The aim is to find the pressure at which the mean nearest-neighbour distance of W2MoSi6 (C222) reaches 2.5384 Å, within 0.0020 Å. This is determined from PBEsol calculations in VASP. Results can be obtained for 0, 2.5, 5 and 10 GPa, and for no setting in between or beyond.

A first run at 0 GPa yields 2.5561 Å. The last result is too high. Given that pressure usually brings the atoms closer together, the search moves to 2.5 GPa. This setting yields 2.5469 Å. Fitting a straight line to the last two results puts the target near 4.8 GPa. The run is made at 5 GPa, the nearest available setting, giving 2.5388 Å. The value falls inside the tolerance, which ends the search.